Target maximum zone-centre phonon frequency without LO shift among crystals that contain phosphorus

Which of 9 crystals that contain phosphorus has a maximum zone-centre phonon frequency without LO shift of 975 cm⁻¹, within 20 cm⁻¹? I calculate the maximum zone-centre phonon frequency without LO shift with rVV10 in the unnamed code, one candidate at a time. Earlier calculations provide the mean nearest-neighbour distance for each candidate, as follows.

| candidate | structure | mean nearest-neighbour distance (Å) |
|---|---|---|
| AlB5P6 | P-62m | 1.907 |
| SrSiP2 | P3m1 | 2.395 |
| InBP2 | P-6m2 | 2.262 |
| ZrTiP2Cl2 | Pm | 2.507 |
| GaB2PN2 | Cm | 1.613 |
| MnPS3 | C2/m | 2.173 |
| AgBP2S6 | C2 | 2.059 |
| SnPBr | P3m1 | 2.748 |
| MnFePBr | Pmm2 | 2.339 |

I chose candidates with this in mind: among crystals that contain phosphorus, earlier results show that the maximum zone-centre phonon frequency without LO shift is mostly lower where the mean nearest-neighbour distance is larger.

I start with InBP2, whose maximum zone-centre phonon frequency without LO shift comes out at 510 cm⁻¹. The result is too low. I move to a smaller mean nearest-neighbour distance and try GaB2PN2 (1.613 Å), which gives 1142 cm⁻¹. A linear estimate from the last two results points to a mean nearest-neighbour distance near 1.784 Å. The closest remaining candidate is AlB5P6, at 1.907 Å, which gives 974 cm⁻¹. It matches the target of 975 cm⁻¹, so the search ends with this crystal.